To find a crystal with a density of states near the Fermi level of 0.526 states/eV per atom (within 0.010 states/eV per atom) among 10 crystals that contain tantalum, I ran LDA calculations in SIESTA, one candidate after another. Bear in mind that the structures were relaxed with a different method, r2SCAN, before these runs. For guidance, the table below gives the known mean atomic mass of each candidate.

```
candidate    structure  mean atomic mass (u)
TaWMoC2            R3m                    97
Ti2TaSi6          C222                    49
Ca2TaFeO6       P4/mmm                    41
TiTaNbN3          P3m1                    61
TiTaVAl5        P4/mmm                    52
Ta3Mo3C2N           P3                    97
Ta3NbMo4        P4/mmm                   127
Ta2Co4Si3Ge       Amm2                    75
TaCuRu2        Heusler                   112
TiTaSi4           Amm2                    57
```

For crystals that contain tantalum, previous results suggest that where the mean atomic mass is higher, the density of states near the Fermi level is mostly higher too. I let that guide the search. TaCuRu2 was calculated first and gave a density of states near the Fermi level of 1.263 states/eV per atom. With the result too high, I turned to Ti2TaSi6, which has a lower mean atomic mass (49 u), and obtained 0.304 states/eV per atom. A straight line through the last two results puts the target at a mean atomic mass of about 64 u. Of those left, TiTaNbN3 comes nearest with 61 u, and it gave 0.443 states/eV per atom. A linear estimate from the last two points suggests a mean atomic mass of roughly 68 u. The closest remaining candidate is Ta2Co4Si3Ge at 75 u, which gave 0.528 states/eV per atom. So this is the crystal in question, and the search ended after four runs.